Among 13 films that contain molybdenum, we calculate the density of states near the Fermi level of one candidate at a time with PBE in Quantum ESPRESSO, looking for one within 0.03 states/eV per atom of 1.17 states/eV per atom. Earlier calculations already give the mean nearest-neighbour distance of each candidate, as listed below.

| candidate | crystal structure | film | mean nearest-neighbour distance (Å) |
|---|---|---|---|
| Zr3MoN4(11-20) | P-6m2 | 6.2 Å | 2.119 |
| W2MoSi5Ge(010) | Cm | 4.6 Å | 2.550 |
| W2MoN3(10-10) | P-62m | 17.2 Å | 2.158 |
| WMoSi4(100) | C2/m | 11.8 Å | 2.565 |
| FeCo2Ni2Mo(001) | – | 12 Å, Mo at the surface | 2.448 |
| TiMoC2(001) | – | 9 Å, Mo at the surface | 2.065 |
| NbW2Mo(010) | Imm2 | 4.5 Å | 2.644 |
| NbMo(100) | Cmmm | 11.3 Å | 2.712 |
| RuMo(11-20) | WC type | 5.5 Å | 2.592 |
| TaWMo(11-20) | P3m1 | 4.5 Å | 2.593 |
| Mo3Si4Ge2(001) | C2/m | 18.6 Å | 2.590 |
| NiMo(101) | P4/nmm | 10.9 Å | 2.511 |
| MoC(11-20) | WC type | 8.8 Å | 2.127 |

For films that contain molybdenum, earlier results show that mean nearest-neighbour distance and density of states near the Fermi level tend to rise together: a larger mean nearest-neighbour distance mostly means a higher density of states near the Fermi level. We use this to pick the next candidate. The first candidate is WMoSi4(100), with a density of states near the Fermi level of 0.43 states/eV per atom. That is too low, so the next pick has a larger mean nearest-neighbour distance: NbMo(100), at 2.712 Å. It gives 1.29 states/eV per atom. A straight line through the last two results puts the target at a mean nearest-neighbour distance of about 2.691 Å. Of the crystals left, NbW2Mo(010) comes closest, at 2.644 Å, and it gives 1.25 states/eV per atom. The value lies above the target. A crystal with a smaller mean nearest-neighbour distance should help, so TaWMo(11-20) (2.593 Å) is next, giving 1.22 states/eV per atom. The result is above the target, so we turn to a crystal with a smaller mean nearest-neighbour distance, namely Mo3Si4Ge2(001) (2.590 Å), which gives 0.35 states/eV per atom. The value lies below the target. A crystal with a larger mean nearest-neighbour distance should help, so RuMo(11-20) (2.592 Å) is next, giving 1.18 states/eV per atom. This is the crystal we were looking for.